What pressure puts the volume per atom of GeSnO4 (Cmmm) at 10.77 Å³? Within 0.02 Å³ is good enough. We try settings one by one with SevenNet-l3i5 in SevenNet. We can't pick any setting we like. We can run at 0, 2.5, 5 and 7.5 GPa, and only there.

At 2.5 GPa, the result is 11.01 Å³. That's our starting point. Right now we are too high. Here is the physics: pressure lowers the volume per atom. That points to 7.5 GPa. The result is 10.76 Å³.

This one is within the tolerance. So we are finished. It took two runs. Interpolating between runs, exactly 10.77 Å³ would come at roughly 7.30 GPa.